This search looks among 11 point defects in crystals that contain silicon for one with a substitution energy of -0.329 eV, within 0.080 eV. Candidates are calculated one by one with PET-OMAD-S+D3(BJ) in UPET. For each candidate, earlier calculations provide the change in volume per atom. These values are given in the table.

```
candidate  crystal structure                                                              defect  change in volume (%)
GeSiC2                 P-6m2                                           N-doped, cell of 36 atoms                -1.690
SiGe3O8                 Pmmm                                          Ga-doped, cell of 48 atoms                 0.548
Ru4Si3Ge                  R3                                          In-doped, cell of 32 atoms                 1.469
SiGe7                 Pmn2_1                                          Al-doped, cell of 32 atoms                 0.615
Si5SnC6                   R3                                           B-doped, cell of 24 atoms                 1.749
Si7Ge2C3                  Cm                                          As-doped, cell of 36 atoms                 0.158
Si7Ge6C                   R3                                          Al-doped, cell of 28 atoms                 0.626
SiO2                    C2/c                                          Ge-doped, cell of 36 atoms                 0.297
MgSiAs2                I-42d                                           P-doped, cell of 32 atoms                -0.681
SiC                   Cmc2_1  P-doped, +2% biaxial strain in the (11-20) plane, cell of 32 atoms                 1.552
SiGeO4               P-42_1m                                          Sn-doped, cell of 24 atoms                 3.859
```

For point defects in crystals that contain silicon, earlier results link the change in volume per atom and the substitution energy. A larger change in volume per atom mostly means a higher substitution energy. The choice of candidates follows this rule. First, As-doped Si7Ge2C3 is calculated. The result is 0.087 eV. Too high. A crystal with a smaller change in volume per atom is next. P-doped MgSiAs2 has -0.681 % and gives -0.292 eV. This matches the target of -0.329 eV. The search stops with this crystal.